The aim is to locate the share of Cd replaced by Zn for which the lattice parameter a of CdCuAg (Imma) comes to 4.79 Å within 0.01 Å, using PET-OMAD-S in UPET. Runs are only possible at 0, 25, 50, 75 and 100 %, so the answer has to come from one of those settings.

A first calculation at 0 % comes out at 4.97 Å. The first run used the setting at the very end of the range, and its result was too high, so the search continued with the settings on the only side left, beginning with 25 %. It gave 4.92 Å. A straight line through the last two runs reaches the target at about 90 %. The nearest available setting is 100 %, which gives 4.79 Å. That falls within the tolerance, so no further runs are needed.

The table below lists every run from the steps above, in the order they were carried out.

```
share replaced (%)  a (Å)
0                    4.97
25                   4.92
100                  4.79
```